# Target band gap among crystals that contain silver

The search covers 9 crystals that contain silver, with a target band gap of 0.8 eV and a tolerance of 0.1 eV. The band gap of one candidate at a time is calculated with PBEsol in VASP 6.6.1. Each candidate is listed below with its mean atomic mass, which is already known.

| candidate | mean atomic mass (u) |
|---|---|
| Co2AgW (P4/mmm) | 102.39 |
| Ta2AgBiO7 (P4/mmm) | 71.89 |
| Cu3Ag3Pt (Cmcm) | 101.33 |
| AgAuO2 (R-3m) | 84.21 |
| BaMgAg2P2O8 (P-3m1) | 40.52 |
| CsAg3S2 (C2/m) | 86.77 |
| CuAgRhIr (P3m1) | 116.64 |
| NaAg2PS4 (I-42m) | 49.74 |
| Al3AgAs2Te2 (P-4m2) | 74.23 |

As a guide, earlier data on crystals that contain silver show that the band gap is mostly smaller for those whose mean atomic mass is higher.

1. The calculation for BaMgAg2P2O8, chosen first, gives a band gap of 2.1 eV.
2. Since the value exceeds the target, a crystal with a higher mean atomic mass is chosen next. This is AgAuO2, at 84.21 u, which gives 0.0 eV.
3. A straight line through the last two results puts the target at a mean atomic mass of about 67.57 u. Of the remaining candidates, Ta2AgBiO7 comes nearest (71.89 u) and gives 1.6 eV.
4. A linear estimate based on the last two results points to a mean atomic mass of about 78.05 u, and Al3AgAs2Te2, the nearest remaining candidate at 74.23 u, yields 0.8 eV.

This matches the target within the tolerance, so this crystal is the one sought.